**Finding the share of Sc replaced by Al at which YSc5N6 (P2/m) reaches a target lattice parameter a**

To find the share of Sc replaced by Al that brings the lattice parameter a of YSc5N6 (P2/m) to 5.532 Å (tolerance 0.010 Å), we ran a series of PBEsol calculations in VASP 6.6.1. Only the settings 0, 20, 60, 80 and 100 % are accessible in the present set of runs.

At 60 %, the initial calculation yields 5.481 Å. A second run at 0 %, made because the first value was too low and the direction not yet known, yields 5.565 Å. Linear estimation from the last two results places the target near 24 %, so we ran 20 %, which yields 5.530 Å. Since this result is within the tolerance, no further runs were needed. In total, the search took three runs.

A full record of the runs, kept in the order of execution, is given in the table below.

```
share replaced (%)  a (Å)
60                  5.481
0                   5.565
20                  5.530
```